Finding the biaxial strain in the (0001) plane that gives RbLaAsCl (R3m) a target density

The task is to find the biaxial strain in the (0001) plane that gives RbLaAsCl (R3m) a density of 4.164 g/cm³, to within 0.005 g/cm³. The runs use PBE+D3(BJ) in CP2K. Calculations are available only at the following settings: -1, -0.5, 0, +0.5 and +1 %.

At 0 %, the result is 4.155 g/cm³. So far the result is too low. It is known that stretching a crystal usually lowers its density. The search therefore continues with -0.5 % and obtains 4.179 g/cm³. No setting meets the tolerance. The target of 4.164 g/cm³ lies between the results for the neighbouring settings -0.5 % and 0 %, but neither is close enough. The nearer one is 0 %, with 4.155 g/cm³. A straight line between the two results reaches the target at about -0.19 %.